# Tuning the mean nearest-neighbour distance of CoCu2Ag3 (P4mm) by pressure

This search looks for the pressure that brings the mean nearest-neighbour distance of CoCu2Ag3 (P4mm) to 2.6066 Å. A deviation of up to 0.0020 Å is accepted. All runs use EAM in LAMMPS 22 Jul 2025. Calculations could be carried out at 0, 1.5, 3 and 4.5 GPa and at no other settings.

The starting point is 0 GPa. It gives 2.6292 Å. The result so far is too high. It is known that pressure usually brings the atoms closer together. The next run therefore uses 1.5 GPa. It gives 2.6198 Å.

Fitting a straight line to the last two runs points to about 3.6 GPa. We take 3 GPa as the nearest option. The result is 2.6107 Å. The result moved toward the target but fell short. We continue to 4.5 GPa. This gives 2.6018 Å. No setting meets the target of 2.6066 Å. The neighbouring settings 3 GPa and 4.5 GPa give results on either side of it, but neither lies within the tolerance. The closer of the two is 3 GPa, with 2.6107 Å. A straight line between the two results reaches the target at about 3.7 GPa.